For WMoTe3Se (P3m1), we seek the biaxial strain in the (0001) plane giving a band gap of 0.18 eV, with a tolerance of 0.02 eV, from rev-vdW-DF2 calculations carried out in CP2K. Calculations are available only at -1.2, 0, +1.2 and +2.4 %.

A first run at 0 % returns 0.55 eV. This is above the target, and a single run does not show which way to move, so a second run is made at +1.2 %. It gives 0.37 eV. A straight line through the last two runs reaches the target at about +2.5 %. The nearest available setting, +2.4 %, gives 0.19 eV. The result meets the target of 0.18 eV within the tolerance, ending the search after three runs.